A search among crystals of space group P4/mmm for a prescribed maximum zone-centre phonon frequency without LO shift

Which of 11 crystals of space group P4/mmm has a maximum zone-centre phonon frequency without LO shift of 795 cm⁻¹, within 20 cm⁻¹? The candidates are calculated one by one with PBEsol in the unnamed plane-wave code.

Values of the mean nearest-neighbour distance, known from earlier calculations, are tabulated below for all candidates.

```
candidate   mean nearest-neighbour distance (Å)
HfVGe2                                    2.591
BaNaZr2O6                                 2.249
NbAl5Rh4                                  2.592
CaPb3Se2S2                                2.975
Mg2HfTiO6                                 2.097
NbPb2BiO6                                 2.224
InCu2Au                                   2.721
TiTaAl5Mo                                 2.753
AgIr2W                                    2.705
CaSc2ZrO6                                 2.117
Sc2ZnGa                                   2.859
```

Earlier results for crystals of space group P4/mmm show that those with a larger mean nearest-neighbour distance mostly have a lower maximum zone-centre phonon frequency without LO shift. This guides the choice of candidates.

A first calculation for TiTaAl5Mo yields 337 cm⁻¹.

The result lies below the target. Moving to a smaller mean nearest-neighbour distance, the next candidate is BaNaZr2O6, at 2.249 Å, and it gives 745 cm⁻¹.

A straight line through the last two results puts the target at a mean nearest-neighbour distance of about 2.187 Å. Of the remaining candidates, NbPb2BiO6 comes nearest (2.224 Å), and it gives 703 cm⁻¹.

For NbPb2BiO6, the result deviates further from the target, which the rule of thumb does not predict. Factors other than the mean nearest-neighbour distance evidently contribute, and the search continues. As the value falls short of the target, the next candidate is chosen with a smaller mean nearest-neighbour distance. This is CaSc2ZrO6 (2.117 Å), which yields 802 cm⁻¹.

This crystal is the one looked for, and no further candidates need to be examined.